At which strain along [110] under uniaxial stress does the mean nearest-neighbour distance of ZrHfN2F2 (P-4m2) come to 2.256 Å, within 0.001 Å? We answer this with PBE calculations in GPAW. Only the settings 0, +1, +2 and +3 % are available for runs.

At 0 %, the first run gives 2.242 Å. It is known that stretching a crystal usually moves its atoms apart. With the value too low, the next setting is +2 %, and it gives 2.252 Å. A linear estimate from the last two runs puts the target near +2.8 %. We run at +3 %, the closest available setting, and get 2.257 Å. This is close enough to the target, and the search ends after three runs.